**Search over biaxial strain in the (001) plane for a target density of TiN (rock salt)**

Goal: a density of 5.674 g/cm³ (tolerance 0.009 g/cm³) for TiN (rock salt), by adjusting the biaxial strain in the (001) plane. Method: GFN1-xTB in tblite 0.8.0. Calculations can be carried out at -1.5, -0.75, 0, +0.75 and +1.5 % and at no other setting.

Starting point: 0 %, result 5.599 g/cm³. So far the result is too low. It is known that stretching a crystal usually lowers its density. On that basis I continued with -0.75 %, which gave 5.646 g/cm³. The linear estimate from the two latest runs is -1.20 %. Taking the nearest setting, -1.5 %, I obtained 5.691 g/cm³. I found no setting that gives 5.674 g/cm³ within the tolerance. The settings -1.5 % and -0.75 % are adjacent, and their results lie on either side of the target without reaching it. Of the two, -1.5 % comes closest with 5.691 g/cm³. Interpolating linearly, the target would be reached at about -1.22 %.